# Search over biaxial strain in the (0001) plane for a wanted density of Ta2VMoC4 (R-3m)

For Ta2VMoC4 (R-3m), the biaxial strain in the (0001) plane was sought at which the density equals 11.19 g/cm³, within 0.01 g/cm³. The answer was obtained from PET-OMAD-S calculations in UPET 0.3.1. Runs can only be carried out at the following settings: 0, +0.5, +1 and +1.5 %.

A value of 11.31 g/cm³ was obtained from the first run, at 0 %. It is known that stretching a crystal usually lowers its density. With the current value too high, the search was therefore moved to +0.5 %, where 11.25 g/cm³ was found.

A linear estimate from the last two runs puts the target at about +1.00 %, so the nearest setting available, +1 %, was used next. It gave 11.19 g/cm³. With this result the target of 11.19 g/cm³ is reached within the tolerance, and the search was ended after three runs.